# The effective hole mass of crystals of space group C2/m: a search for a set value

Which of 11 crystals of space group C2/m has an effective hole mass of 1.733 mₑ, within 0.070 mₑ? We calculate the effective hole mass for one candidate at a time, with PBEsol in VASP.

Below is the band gap of each candidate, as found in earlier calculations.

```
candidate	band gap (eV)
YAl4N5	1.8
KHgTe	0.4
Zr2SiGeO8	1.3
Cs2CuAgO2	1.2
VPO5	1.7
Ti3SiO8	1.4
Zr2HfSiO8	2.5
HfTiSn2O8	2.0
YSc3In2N6	0.7
Ga2Si2O7	3.7
TaGaN2O	1.2
```

For crystals of space group C2/m, earlier results link band gap and effective hole mass. Where the band gap is larger, the effective hole mass is mostly larger too. This helps us pick candidates.

The first candidate is VPO5. Its effective hole mass comes out as 2.224 mₑ. The value is above the target. Next comes TaGaN2O, whose band gap is smaller at 1.2 eV. The result is 0.721 mₑ. Linear estimate puts the band gap at about 1.5 eV, so Ti3SiO8 (1.4 eV) is next. It gives 2.156 mₑ. A linear estimate through the two most recent results gives a band gap of about 1.3 eV. Of the candidates still available, Zr2SiGeO8 lies nearest at 1.3 eV, and its result is 1.736 mₑ. With this crystal the search is complete.